## Search over biaxial strain in the (11-20) plane for a target mean nearest-neighbour distance in Hf3Ru3As2P (P-6)

Using UPET with PET-MAD-S 1.6, runs for Hf3Ru3As2P (P-6) at different values of biaxial strain in the (11-20) plane are made until the mean nearest-neighbour distance comes within 0.0020 Å of 2.5475 Å. We can run at -3, -1.5, 0, +1.5 and +3 %, with nothing in between.

Starting point 0 % yields 2.5413 Å.

Result too low at this point. It is known that stretching a crystal usually moves its atoms apart. Following that, +3 % was tried and gave 2.5529 Å.

A straight line through the last two runs reaches the target near +1.6 %. The nearest available setting is +1.5 %, which gives 2.5483 Å.

Close enough to 2.5475 Å. Done after three runs.